# Finding a target change in volume per atom among lutetium-doped crystals

The task was to find a crystal with a change in volume per atom of 0.977 %, within 0.090 %, among 11 lutetium-doped crystals. Calculations used PET-OMat-S in UPET 0.3.1, one crystal after another. Each candidate had a distance to the site's neighbours from previous calculations. These values are listed below.

```
candidate	crystal structure	defect	mean distance to neighbours (Å)
ScSbO4	I-4	Lu-doped, cell of 48 atoms	2.06
Ba2ZrSnO6	P4/mmm	Lu-doped, cell of 30 atoms	2.84
YFe2	cubic Laves	Lu-doped, cell of 24 atoms	3.01
Y3Ge5	P-62c	Lu-doped, cell of 32 atoms	3.11
ZrPtGe	half-Heusler	Lu-doped, cell of 24 atoms	2.76
LaYAl2O6	R32	Lu-doped, cell of 40 atoms	2.24
ScAl3O6	R3	Lu-doped, cell of 40 atoms	2.20
BaCaF4	R-3m	Lu-doped, cell of 24 atoms	2.36
YMg2B6	Cmmm	Lu-doped, cell of 36 atoms	2.59
SrCaF4	P4/mmm	Lu-doped, cell of 24 atoms	2.28
BaLa2MnS5	I4/mcm	Lu-doped, cell of 36 atoms	2.92
```

The choice followed earlier results for lutetium-doped crystals. In these, the change in volume per atom was mostly smaller where the distance to the site's neighbours was larger. The first candidate was Lu-doped BaLa2MnS5. Its change in volume per atom came out as -1.442 %. The value fell short, so we moved to a smaller distance to the site's neighbours. Lu-doped SrCaF4, at 2.28 Å, gave 0.253 %. The result was below the target. We chose Lu-doped ScSbO4, whose distance to the site's neighbours was smaller at 2.06 Å. It gave 1.019 %. The crystal matched the target. We stopped here.